The goal is to find, among 12 crystals of three elements, a crystal whose net spin moment per atom is 2.01 μB to within 0.07 μB. The net spin moment per atom was computed with r2SCAN+rVV10 in VASP, candidate by candidate. The crystal structures were relaxed beforehand with a different method, r2SCAN. Earlier calculations give the following density of states near the Fermi level for the candidates:

| candidate | DOS within 0.2 eV of the Fermi level (states/eV per atom) |
|---|---|
| InFe6Si (R-3m) | 0.574 |
| MnCo3Ni (R3m) | 0.701 |
| TaVO4 (Cmmm) | 0.333 |
| Y2NiO4 (I4/mmm) | 0.057 |
| In2NiO4 (I4/mmm) | 0.100 |
| Fe3CoB4 (Pm) | 0.577 |
| BaCuO2 (Pmma) | 0.300 |
| Al2CoRh (P4/mmm) | 0.251 |
| Co3NiRu (R3m) | 0.996 |
| RbCuCl3 (P6_3/mmc) | 0.614 |
| Hf3Cr3C4 (P3m1) | 0.197 |
| Sr2VO4 (I4/mmm) | 0.282 |

Earlier results for crystals of three elements show that a higher density of states near the Fermi level mostly goes with a larger net spin moment per atom, so that's a useful guide for picking the next candidate.

1. Hf3Cr3C4 comes first, at 0.67 μB.
2. That's too low, so next is a crystal with a higher density of states near the Fermi level: MnCo3Ni, at 0.701 states/eV per atom. It gives 1.97 μB.

This crystal fits 2.01 μB, which means the search is over after two runs.